At which share of Nb replaced by V does the density of states near the Fermi level of TaNb5N6 (P-62m) come to 0.332 states/eV per atom, within 0.006 states/eV per atom? This was answered with PBEsol calculations in VASP 6.6.1. Runs were possible only at 0, 20, 60, 80 and 100 %.

The first run, at 100 %, gave 0.370 states/eV per atom.

Since the opening run sat at the edge of the available settings and came out too high, only one direction was left to search. 80 % followed and returned 0.345 states/eV per atom.

Since the last step had not gone far enough, the search continued to 20 %, which gave 0.243 states/eV per atom.

The target lay between the results at 20 % and 80 %, so the next run was at 60 %, between them. It gave 0.314 states/eV per atom.

Between 60 % and 80 %, adjacent among the available settings, the result passed through 0.332 states/eV per atom. Neither run was within the tolerance, however. The best was 80 % (0.345 states/eV per atom). Linear interpolation placed the target at roughly 72 %.